# Tuning the in-plane stress of FePd (NiAs type) by biaxial strain in the (0001) plane

At what biaxial strain in the (0001) plane is the in-plane stress of FePd (NiAs type) equal to 3.126 GPa, within 0.600 GPa? MEAM calculations in LAMMPS give the answer. Calculations can be done at -2, -1, +1 and +2 % and at no other setting.

A run at -1 % yields -3.328 GPa. The value so far is too low. Since more stretching needs more tensile stress, the next setting is +1 %. It gives 2.799 GPa. The result lies within the tolerance, so no further run is needed.